A crystal with a longitudinal speed of sound of 5.96 km/s within 0.08 km/s is sought among 12 crystals of four elements. The calculations, performed one candidate at a time, employ MACE-MPA-0 in MACE 0.3.16. The following table gives the known mean atomic mass for all candidates.

```
candidate             mean atomic mass (u)
GdAl2GaO6 (Cm)                        37.7
Sc2Zn4FeGe2 (I4/mmm)                  61.4
Ta4NbW3C4 (Pm)                       118.0
InCdSbS (R3m)                         95.3
Ga2Cu2TeS3 (C2)                       61.3
Y2TaBiO7 (Imma)                       61.8
LiCuOs2O6 (R32)                       54.7
Ta4CoNi3Si4 (Pm)                      89.3
Hf2ZnHgO6 (R-3)                       71.9
Ta3NbAl4O16 (Immm)                    41.7
BaSr2Hf3O9 (Cmmm)                     66.1
Sc2HfGeO7 (Cm)                        41.2
```

For crystals of four elements, prior data suggest that the mean atomic mass and the longitudinal speed of sound move in opposite directions: a higher mean atomic mass mostly coincides with a lower longitudinal speed of sound. This relation is used to guide the search.

We begin with Ta3NbAl4O16, for which the longitudinal speed of sound comes out as 7.29 km/s. This result is too high, so a crystal with a higher mean atomic mass is chosen next: Hf2ZnHgO6, with a mean atomic mass of 71.9 u. It gives 5.43 km/s. A straight line through the last two results places the target at a mean atomic mass of about 63.3 u. Among the remaining candidates, Y2TaBiO7 (61.8 u) comes closest and gives 5.96 km/s. This crystal is therefore the one sought, and the search ends after three runs.